The task is to find, among 9 films with (100) faces that contain sulfur, one whose ionisation energy is 4.607 eV to within 0.060 eV. Each candidate is calculated separately with PBEsol in SIESTA. The crystal structures were relaxed beforehand with r2SCAN.

Earlier calculations give the band gap of each candidate, as listed in the table below.

```
candidate        crystal structure    film  band gap (eV)
Lu4S5O(100)                     C2  19.6 Å          2.305
CdBiS2Br(100)                 C2/m   6.6 Å          0.807
CaSO4(100)                    Cmcm   3.5 Å          5.433
Cd5TeSe2S2(100)              I-4m2   6.5 Å          1.360
BaZrS3(100)                   Pnma   3.5 Å          0.611
Li2GePbS4(100)               I-42m  13.0 Å          1.911
CuSbS2(100)                   Pnma  15.0 Å          0.223
Cu2GeS3(100)                  Imm2   3.7 Å          1.062
Pb2SeS(100)                 P4/nmm   4.3 Å          1.587
```

In films with (100) faces that contain sulfur, as earlier results show, the ionisation energy is mostly higher where the band gap is larger. This points to which candidate to take.

The search starts with Cu2GeS3(100), which gives 5.088 eV.

Too high. A smaller band gap should help, so the next candidate is BaZrS3(100), with a band gap of 0.611 eV. It gives 4.626 eV.

Its value matches the target of 4.607 eV within the tolerance, and the search stops after two runs.